At which pressure does the lattice parameter c of Ga3Sb2As3N4 (P3m1) come to 23.51 Å, within 0.06 Å? This is determined with rVV10 in the unnamed plane-wave code. The accessible settings are limited to 0, 1, 2 and 3 GPa.

We start at 1 GPa, which gives 23.98 Å.

3 GPa is chosen next because the value is too high and pressure usually shortens the lattice parameters. It gives 23.31 Å.

A straight line through the last two runs reaches the target at about 2.4 GPa. The nearest available setting, 2 GPa, gives 23.53 Å.

This meets the target within tolerance, which ends the search.